Goal: find, among 12 crystals that contain zirconium, a crystal with a longitudinal speed of sound of 7.26 km/s, within 0.10 km/s. We run PET-OMat-S in UPET 0.3.1 on one candidate at a time.

We start from the mean atomic mass of each candidate, which is already known:

```
candidate	structure	mean atomic mass (u)
Zr4Hf3N7	C2/m	71
LiZr2S4	C2/m	45
Zr7HfS4	Cm	79
ZrAg5	F-43m	105
ZrHfAlPd	F-43m	101
ZrHfSiC	P4/mmm	77
ZrHfN2	Pmmn	74
ZrTi3Si4	Cmc2_1	43
ZrTa4N5	P-6m2	89
Zr2HfN3	I4/mmm	67
ZrWN2	P-3m1	76
ZrCr2N3	P-3m1	40
```

Earlier results for crystals that contain zirconium show that those with a higher mean atomic mass mostly have a lower longitudinal speed of sound. We can use that to guide the choice. We begin with Zr4Hf3N7 and get a longitudinal speed of sound of 6.49 km/s. Since the result is below the target, we pick Zr2HfN3 with its lower mean atomic mass of 67 u. That gives 6.67 km/s. This is too low. A crystal with a lower mean atomic mass is next. This is LiZr2S4, with a mean atomic mass of 45 u. It gives 4.66 km/s. So LiZr2S4 took us further from the target, even though mean atomic mass said otherwise. Mean atomic mass is only a rough guide, and the search continues. Since the result is below the target, we pick ZrCr2N3 with its lower mean atomic mass of 40 u. That gives 7.32 km/s. This one meets the target of 7.26 km/s within the tolerance, which makes it the crystal we were after.